**Picking one of the crystals of four elements by its effective electron mass**

Here is the question. Which of these 12 crystals of four elements has an effective electron mass of 0.26 mₑ, within 0.04 mₑ? We calculate the effective electron mass one candidate at a time, with MS2 in VASP. First, the known values. Earlier calculations give each candidate's band gap, as listed here.

| candidate | band gap (eV) |
|---|---|
| Sc2AlInO6 (R3) | 4.16 |
| K3NaTe2O6 (P-3) | 3.75 |
| KLiNb2O6 (R3) | 3.02 |
| YScInN3 (Imm2) | 1.44 |
| SiGe2SnO8 (C2/m) | 2.19 |
| Sc3AlInN5 (R3m) | 1.20 |
| LaYMgO4 (I4mm) | 3.01 |
| Al2GaSb2As (P3m1) | 0.83 |
| AlGaSbAs (R3m) | 0.70 |
| Cs2Y2S3O (Pm) | 2.33 |
| LiTa2AgO6 (R3) | 2.50 |
| K4Ta3NbS12 (R3m) | 0.72 |

For crystals of four elements, a larger band gap mostly goes with a larger effective electron mass. That is what earlier results show. So it guides which candidate we pick.

The search begins with K4Ta3NbS12. Its effective electron mass is 0.49 mₑ.

Above target. We go to AlGaSbAs, with its smaller band gap of 0.70 eV, and get 0.23 mₑ.

This is close enough. AlGaSbAs comes out at 0.23 mₑ. In total we needed two runs.